Among 13 single layers, a crystal with an ionisation energy of 5.74 eV is sought, within a tolerance of 0.20 eV. Each candidate is calculated in turn, with PBE0@PBE in GPAW. The geometries were not relaxed in these calculations but taken from an earlier relaxation with PBEsol. Earlier calculations provide the band gap for every candidate, as given in the following table.

\begin{tabular}{lr}
\hline
candidate & band gap (eV) \\
\hline
YCl3 & 7.538 \\
CdBr2 & 5.277 \\
PbBr2 & 4.330 \\
HfPtSe4 & 1.289 \\
Al4Ga2Se5S & 3.553 \\
CdCl2 & 6.171 \\
CdI2 & 4.158 \\
BaIF & 6.148 \\
NaAlI4 & 3.411 \\
CdF2 & 6.704 \\
Pb2TeSe & 1.894 \\
Ba3SO6 & 5.154 \\
WMoSe4 & 2.771 \\
\hline
\end{tabular}

For single layers, previous results indicate that the ionisation energy is mostly higher when the band gap is larger. This is used to order the candidates.

1. For PbBr2, the first candidate, the calculation gave 7.90 eV.
2. The value lies above the target. The next calculation was for Pb2TeSe, which has a smaller band gap (1.894 eV), and the result was 4.96 eV.
3. The straight line through the two latest results met the target at a band gap of about 2.540 eV, and WMoSe4, at 2.771 eV, was the nearest candidate left. It gave 5.74 eV.

The result matches the target of 5.74 eV, so this is the crystal that was looked for. The search took three runs.